## Setting the density of W2MoSi6 (C222) through the choice of biaxial strain in the (010) plane

We seek the biaxial strain in the (010) plane at which the density of W2MoSi6 (C222) reaches 8.66 g/cm³ within 0.01 g/cm³, using calculations with PET-MAD-S 1.6 in UPET. The accessible settings are limited to -1, -0.5, 0, +0.5 and +1 %.

The first run, at -0.5 %, gives 8.86 g/cm³. The result is too high. It is known that stretching a crystal usually lowers its density, which points to 0 %. The run at 0 % gives 8.79 g/cm³. A linear estimate from the last two runs puts the target at about +0.93 %. The nearest setting available is +1 %, which gives 8.66 g/cm³. The result matches the target of 8.66 g/cm³ within tolerance, and no further runs are needed.

Below, each run is listed in the order in which it was carried out.

```
strain (%),density (g/cm³)
-0.5,8.86
0,8.79
1,8.66
```